Locating the biaxial strain in the (001) plane at which LaYTa2O8 (C2) attains a prescribed density

This section follows a search for the biaxial strain in the (001) plane that gives LaYTa2O8 (C2) a density of 7.681 g/cm³, within 0.009 g/cm³, the density being calculated with r2SCAN in the unnamed plane-wave code. Only the settings -0.75, 0, +0.75 and +1.5 % are open to calculation, which means that the value in question has to be located within this fixed set.

The search opens with a run at +0.75 %, which gives 7.553 g/cm³. It is known that stretching a crystal usually lowers its density. With the current value too low, this fixes the side on which the search must continue, and the run with 0 % returned 7.617 g/cm³. On a linear estimate based on the last two runs the target lies at roughly −0.75 %. Of the settings available, −0.75 % comes closest, and there the result is 7.679 g/cm³. With this value inside the tolerance, the search comes to an end.